**Searching crystals of space group Pmm2 that contain arsenic for a target maximum zone-centre phonon frequency without LO shift**

Goal: a maximum zone-centre phonon frequency without LO shift of 657 cm⁻¹, within 20 cm⁻¹, among 11 crystals of space group Pmm2 that contain arsenic. Candidates are calculated singly with LDA in CP2K 2026.2.

From earlier calculations, the candidates have the following mean nearest-neighbour distances:

| candidate | mean nearest-neighbour distance (Å) |
|---|---|
| InBSbAs | 2.257 |
| Al4SbAs3 | 2.465 |
| Ga4AsP3 | 2.350 |
| GaInBiAs | 2.590 |
| Al3BAs2P2 | 2.269 |
| GaIn3Sb2As2 | 2.624 |
| In4AsP3 | 2.539 |
| InBAsP | 2.182 |
| Cr2AsIBr2 | 2.493 |
| GaTlAsP | 2.450 |
| Al4AsP3 | 2.361 |

For crystals of space group Pmm2 that contain arsenic, earlier results link mean nearest-neighbour distance and maximum zone-centre phonon frequency without LO shift: where the mean nearest-neighbour distance is larger, the maximum zone-centre phonon frequency without LO shift is mostly lower. This trend guides the choice.

1. For the first candidate, GaIn3Sb2As2, the result is 229 cm⁻¹.
2. The result is too low. With a smaller mean nearest-neighbour distance of 2.257 Å, InBSbAs is next and gives 650 cm⁻¹.

This crystal is the one sought, and the search ends.